### A search over crystals that contain gallium for a chosen minimum direct gap

Here the question is which crystal among 12 crystals that contain gallium reaches a minimum direct gap of 0.43 eV, within 0.10 eV. We calculate the minimum direct gap candidate by candidate with LDA in CP2K. All calculations start from structures that were relaxed with PBEsol in a previous step.

The mean atomic mass of every candidate is known in advance and is given in the following table.

| candidate | structure | mean atomic mass (u) |
|---|---|---|
| Al2GaInN4 | P3m1 | 36.82 |
| AlGaIn2N4 | P3m1 | 47.80 |
| Zn2GaPN4 | I-4 | 35.94 |
| Y2GaN3 | P3m1 | 48.26 |
| Zn2Al3GaO8 | Cm | 29.24 |
| AlGa2SbAs2 | Pmn2_1 | 73.01 |
| ScAlGa2O6 | P1 | 30.74 |
| GaAl3N4 | Cm | 25.84 |
| Al2Ga2InP5 | I-4m2 | 46.31 |
| ScGaBi2O6 | R-3 | 62.86 |
| Ga3InAsP3 | Cm | 61.48 |
| Sc2GaN3 | P-3m1 | 33.61 |

Among crystals that contain gallium, earlier results show that the minimum direct gap is mostly smaller when the mean atomic mass is higher, which gives us a sensible order in which to test the candidates.

We start with Ga3InAsP3, whose minimum direct gap comes out as 0.76 eV. Because the value is above the target, we look for a higher mean atomic mass and take ScGaBi2O6 (62.86 u). Its result is 2.50 eV. The rule of thumb fails for ScGaBi2O6, whose result lies further from the target than before. The mean atomic mass alone does not settle the matter, and we carry on. Since we are above the target, the next candidate should have a higher mean atomic mass. We choose AlGa2SbAs2, whose mean atomic mass is 73.01 u, and get 0.38 eV. That makes this crystal the one sought, and no further candidates need to be checked.